Which thickness of a film with (100) faces gives YSc2InN4 (I4/mmm) an electron affinity of 2.341 eV, within 0.030 eV? We address this with PBEsol calculations in VASP 6.6.1. Calculations are available only at 4.6, 7, 9.3 and 11.6 Å.

Our first run uses 7 Å and returns 2.815 eV.

The first value is too high. To learn which way to move, we run at 11.6 Å. This gives 2.921 eV.

The last step went the wrong way. We move to the other side, to 4.6 Å. It gives 2.343 eV.

With this result inside the tolerance, the search stops.